## Screening crystals that contain molybdenum by density

The aim is to find which of 10 crystals that contain molybdenum has a density of 8.443 g/cm³ to within 0.200 g/cm³. Candidates are taken one at a time and calculated with SevenNet-l3i5 in SevenNet. For every candidate we already know the mean atomic mass, as listed below.

| candidate | structure | mean atomic mass (u) |
|---|---|---|
| Nb2WMo3 | Cmm2 | 109.6 |
| MoC | WC type | 54.0 |
| ZrVMo2 | P2/m | 83.5 |
| HfMo4N5 | C2/m | 63.2 |
| Ta2MoCN2 | Amm2 | 83.0 |
| WMoO6 | Cmcm | 47.0 |
| TiMoCN | P4/mmm | 42.5 |
| Ta2NbWMo2 | Cmm2 | 138.4 |
| HfMoCN | P3m1 | 75.1 |
| Zr2Mo2C3N | R-3m | 53.0 |

Among crystals that contain molybdenum, a higher mean atomic mass mostly goes with a higher density, according to earlier results. This guided which candidate to try next. The search begins with Ta2NbWMo2. Its density is 13.503 g/cm³. Since the value is too high, the next choice is HfMoCN, with a lower mean atomic mass of 75.1 u. Its result is 11.046 g/cm³. Too high, so we move to a lower mean atomic mass. The candidate WMoO6 has 47.0 u and gives 5.341 g/cm³. The next candidate is chosen with a straight line through the last two results, which meets the target at a mean atomic mass of about 62.3 u. This is closest to HfMo4N5 (63.2 u), which gives 9.655 g/cm³. A linear estimate from the last two results gives a mean atomic mass of about 58.6 u. The closest remaining candidate is MoC, at 54.0 u. It gives 8.546 g/cm³. Since this crystal meets the target, we stop here.